# Setting the density of CaSe (rock salt) by adjusting the share of Se replaced by Te

This section determines the share of Se replaced by Te for which CaSe (rock salt) attains a density of 4.213 g/cm³, to within 0.030 g/cm³, using PBEsol+D3(BJ) calculations in SIESTA. Only the settings 0, 25, 50, 75 and 100 % are available for the runs.

The initial run is made at 0 % and gives 4.053 g/cm³.

With the first run at an extreme setting and its value too low, all remaining choices lay on one side. Of these, 25 % was taken next. Its result was 4.212 g/cm³.

This is close enough to the target to end the search, which took two runs in total.